At which biaxial strain in the (0001) plane does the volume per atom of In6WO12 (R-3) reach 12.718 Å³, within 0.030 Å³? I answer this with PBEsol calculations in GPAW 26.7.0. The available settings are 0, +1.5, +3 and +4.5 %. I cannot run the calculation at any other value.

The first run, at +1.5 %, gives 12.499 Å³. The value so far is too low. Since stretching a crystal usually gives it more volume, I moved to +3 %, which gave 12.718 Å³. This result is close enough to the target of 12.718 Å³, and I end the search after two runs.